**Picking a crystal by its Young's modulus from crystals that contain titanium**

The question is which of 10 crystals that contain titanium has a Young's modulus of 307.7 GPa, to within 8.0 GPa. To answer it, we calculate the Young's modulus candidate by candidate, using PET-OMat-S in UPET.

Here is the formation energy for each candidate, as found in earlier calculations:

| candidate | structure | formation energy (eV/atom) |
|---|---|---|
| TiCrN2 | P-6 | -0.827 |
| Ti2Ag2SiGe | Pmn2_1 | -0.269 |
| TiTa2Ru3 | P4/mmm | -0.454 |
| HfTiAg | I4mm | -0.085 |
| ScTi2N | P6_3/mmc | -0.909 |
| TiMo3N4 | Pm-3m | -0.526 |
| Ti2Nb2C3N | I4/mmm | -0.916 |
| Ti3NbSi4Ge4 | C2 | -0.469 |
| HfTi3AlN3 | P-3m1 | -1.453 |
| Ti4CoNiRh2 | P4/mmm | -0.538 |

Earlier results for crystals that contain titanium show that those with a higher formation energy mostly have a lower Young's modulus. We use this to guide our choice.

1. First we calculate Ti4CoNiRh2 and get a Young's modulus of 75.2 GPa.
2. To bring the value up, we go to a crystal with a lower formation energy: Ti2Nb2C3N, at -0.916 eV/atom. This gives 427.0 GPa.
3. A linear estimate based on the last two results points to a formation energy of about -0.788 eV/atom. We pick TiCrN2, whose formation energy of -0.827 eV/atom is nearest among the remaining crystals, and get 302.1 GPa.

This crystal meets the target of 307.7 GPa, so no more candidates need to be checked. In total the search took three runs.